We searched for the pressure that brought the lattice parameter a of Sr2MgCu2Bi2O8 (I4/mmm) to 3.6498 Å, within 0.0020 Å, using PBE+D3(BJ) calculations in VASP. Runs could be carried out only at 0, 1.5, 3, 4.5 and 6 GPa.

The first run, at 0 GPa, gave 3.6947 Å. The next setting followed from physics: pressure usually shortens the lattice parameters. As the value was too high, we ran 1.5 GPa, which gave 3.6826 Å. The last two runs, joined by a straight line, pointed to about 5.6 GPa. The next run was therefore made at 6 GPa, the nearest available setting, and gave 3.6497 Å. This was close enough to the target, and we stopped the search at that point.

Each run described above appears in the table that follows, in the order in which it was carried out.

```
pressure (GPa)	a (Å)
0	3.6947
1.5	3.6826
6	3.6497
```